## Progress on adjusting biaxial strain in the (0001) plane to bring the in-plane stress of CoNiPt2 (P3m1) to a target value

Using EAM in LAMMPS, we search for the biaxial strain in the (0001) plane that brings the in-plane stress of CoNiPt2 (P3m1) to -5.40 GPa, accepting any result within 1.00 GPa. The setup allows runs at -3, -1.5, +1.5 and +3 % only, and nothing in between.

At +1.5 %, the starting point, the result is 4.67 GPa.

Our current value was too high. Physics helps here: more stretching needs more tensile stress. That fixes the side of the next setting, -1.5 %, and the run there gave -5.31 GPa. The target is met at -1.5 % with -5.31 GPa. In total the search needed two runs.